The question here is which of 10 crystals that contain scandium has a mean nearest-neighbour distance of 1.81 Å, within 0.03 Å, where the mean nearest-neighbour distance is calculated with PET-OMAD-S in UPET 0.3.1 one candidate at a time.

Each candidate's mean atomic mass is known in advance, as shown in the following table.

| candidate | structure | mean atomic mass (u) |
|---|---|---|
| YSc2Al2N5 | R-3m | 30.28 |
| Sc3Al2BN6 | Cm | 23.64 |
| Sc4Se3S | Pm-3m | 56.10 |
| Y2ScAlO6 | P4/mmm | 34.57 |
| ScSe | NiAs type | 61.96 |
| ScCuAs2 | P4/nmm | 64.59 |
| ScTa2NbRe2 | Cm | 145.36 |
| Y3ScNi4Bi4 | P-43m | 115.20 |
| YSc4Ga2InN8 | C222 | 39.69 |
| ScAlN2 | P-4m2 | 24.99 |

Since earlier results for crystals that contain scandium show that those with a higher mean atomic mass mostly have a larger mean nearest-neighbour distance, we let the mean atomic mass guide which candidate comes next.

A first calculation for YSc4Ga2InN8 gives a mean nearest-neighbour distance of 2.20 Å. The target lies below this value. The next crystal should have a lower mean atomic mass, and Sc3Al2BN6, at 23.64 u, is chosen. Its result is 1.83 Å. This crystal meets the tolerance, and the search closes after two runs.